Finding the strain along [001] under uniaxial stress that gives TiVSi3Ge (C2) a prescribed uniaxial stress

For TiVSi3Ge (C2), the uniaxial stress depends on the strain along [001] under uniaxial stress. The aim is to find the setting that gives -5.9 GPa within a tolerance of 0.5 GPa, and PET-MAD-S 1.6 calculations in UPET are used for this. It is assumed that runs are possible at -1.6, -0.8, +0.8 and +1.6 % and at no other settings.

The first run, at +0.8 %, gives 2.6 GPa. The next setting is fixed by the observation that more stretching needs more tensile stress. As the present value is too high, the run is made at -1.6 %. It gives -5.7 GPa. The target of -5.9 GPa is thus met within the tolerance, and the search is complete after two runs.